Choosing the biaxial strain in the (001) plane for a set basal-plane Drude plasma energy in In (I4/mmm)

The task is to find the biaxial strain in the (001) plane at which In (I4/mmm) has a basal-plane Drude plasma energy of 10.66 eV, within 0.01 eV. The calculations use LDA in Elk 10.4.9. Before these calculations, all crystal structures had been relaxed with PBEsol. The available settings are limited to 0, +0.5, +1 and +1.5 %.

The first run is at 0 % and gives 10.71 eV. At the extreme setting of the first run, the value is too high. This leaves settings on one side only. The search moves to +1 %. It gives 10.55 eV. A linear estimate from the last two runs puts the target at about +0.31 %. The closest setting on offer is +0.5 %. It gives 10.66 eV. This meets the target of 10.66 eV. The search took three runs.

Each run above appears in the table below. The rows follow the order of the runs.

```json
[
  {"strain (%)": 0, "basal-plane Drude plasma energy (eV)": 10.71},
  {"strain (%)": 1, "basal-plane Drude plasma energy (eV)": 10.55},
  {"strain (%)": 0.5, "basal-plane Drude plasma energy (eV)": 10.66}
]
```